### Searching crystals that contain indium for a target formation energy

We search 12 crystals that contain indium for a formation energy of −0.447 eV/atom within 0.070 eV/atom, running PBEsol in VASP for one candidate after another.

Known values of the mean atomic mass for the candidates:

```
candidate              mean atomic mass (u)
HfInAu (half-Heusler)                   163
Nb3InN4 (Pm-3m)                          56
GaIn3Sb2As2 (P3m1)                      101
InCuPd2 (P-6m2)                          98
InAlN2 (R-3m)                            42
CsInMo2O8 (P-3m1)                        47
MnInNiCu (P4/mmm)                        73
In4P3N (P-43m)                           71
InB4N5 (R3m)                             23
InNiAg2 (P3m1)                           97
GaInO3 (I4/mcm)                          47
Ta7In (Im-3m)                           173
```

Previous results for crystals that contain indium show mean atomic mass and formation energy rising together in most cases, with a higher mean atomic mass usually paired with a higher formation energy. This guides the selection.

The search begins with CsInMo2O8, whose formation energy is −2.046 eV/atom. The value falls short. HfInAu, with a higher mean atomic mass of 163 u, is tried next and gives −0.449 eV/atom. It is the crystal that was looked for, found after two runs.